Finding the share of Zn replaced by Mg at which ZnO (wurtzite) reaches a target lattice parameter a

At which share of Zn replaced by Mg does the lattice parameter a of ZnO (wurtzite) reach 3.2848 Å, within 0.0010 Å? This question is answered by calculations with PBE in the unnamed plane-wave code. Only the settings 0, 5.56, 12.5 and 25 % can be used in the calculations.

Starting at 25 %, the value comes out as 3.2882 Å.

An initial value above the target, obtained at the limit of the range, left settings on only one side to try. Next was 12.5 %: 3.2811 Å. The settings 12.5 % and 25 % are neighbours, and the target of 3.2848 Å lies between their results, but neither result is within the tolerance. The closer of the two is 25 %, with 3.2882 Å. A straight line between the two results reaches the target at about 19.0 %.